The target is a band gap of 3.5 eV ± 0.1 eV. Among 15 crystals of space group I-4, candidates are calculated one by one using PBEsol (VASP).

Earlier calculations give the volume per atom of each candidate:

```
candidate   volume per atom (Å³)
Si5GeN8                    9.878
Al2CdSe4                  25.299
Zr2HfSnS8                 20.276
BeAg2SnS4                 20.547
ZrSi2GeSe8                21.869
CuAg2AsSe4                23.690
Si2Ge4SnPb                25.337
ZrHfSn2O8                 11.280
MgIn2Te4                  34.507
CdAu2SiSe4                24.797
CaMgMo2Se8                25.315
Gd2MoSiO8                 11.823
Cu2GePbS4                 21.212
Al2CuAgSe4                22.671
BaCdW2O8                  14.473
```

The selection is guided by earlier results for crystals of space group I-4: in these, the band gap mostly falls as the volume per atom rises. The first candidate, CuAg2AsSe4, gives a band gap of 0.0 eV. The result is too low. Next is a crystal with a smaller volume per atom: ZrHfSn2O8, with 11.280 Å³. It gives 3.1 eV. The last value lies below the target. Moving to a smaller volume per atom, Si5GeN8 (9.878 Å³) is calculated, and 3.6 eV is obtained. This is the crystal that was sought, and the search ends.